# Finding the share of Zn replaced by Cd that gives MgZn5O6 (Cm) a chosen band gap

At which share of Zn replaced by Cd does the band gap of MgZn5O6 (Cm) come to 0.35 eV? The tolerance is 0.04 eV. To answer this, I ran PBE calculations in Quantum ESPRESSO. We were limited to runs at 0, 40, 60, 80 and 100 %.

The search begins at 80 %. Here the result is 0.26 eV. The result is below the target. With only one run, the direction is not yet known. A second run at 60 % gives 0.35 eV. The target of 0.35 eV is met within the tolerance. The search took two runs.